Screening sheets that contain mercury for a specified ionisation energy

Among 8 sheets that contain mercury, we seek an ionisation energy of 6.28 eV, within 0.04 eV. Each trial is one LAK calculation in VASP. The geometries come from an earlier relaxation with another method, PBEsol.

Below, band gap for each candidate, taken from earlier calculations.

```json
[
  {"candidate": "ZnHgBr4", "band gap (eV)": 2.58},
  {"candidate": "TaHgSeS2", "band gap (eV)": 2.01},
  {"candidate": "HgBiSeS2", "band gap (eV)": 1.07},
  {"candidate": "ZnHgCl4", "band gap (eV)": 3.35},
  {"candidate": "NbHgSeS2", "band gap (eV)": 1.78},
  {"candidate": "HgPSeS2", "band gap (eV)": 2.31},
  {"candidate": "HgSbSeS2", "band gap (eV)": 1.57},
  {"candidate": "ZnHgI4", "band gap (eV)": 1.41}
]
```

Guide: in earlier results for sheets that contain mercury, the ionisation energy is mostly higher where the band gap is larger. Candidate 1 is ZnHgBr4, which gives 7.15 eV. This is too high, so a crystal with a smaller band gap comes next: NbHgSeS2, with a band gap of 1.78 eV. It gives 6.28 eV. This is the crystal sought, found after two runs.